At what strain along [100] under uniaxial stress does the minimum direct gap of ZnPbO2 (P4mm) come to 1.819 eV, within 0.006 eV? Calculations with rev-vdW-DF2 in VASP answer this. The available settings are limited to -3, -2, -1 and 0 %.

The first run, at 0 %, gives 1.809 eV. The first run already used a setting at one end of the range, and its result came out too low. That leaves only the settings on one side, so the next run uses −1 %, which gives 1.837 eV. No setting reaches the target. The settings −1 % and 0 % are neighbours, and the target of 1.819 eV lies between their results, but neither result is within the tolerance. The closer one is 0 %, with 1.809 eV. A straight line between the two results would reach the target at about −0.4 %.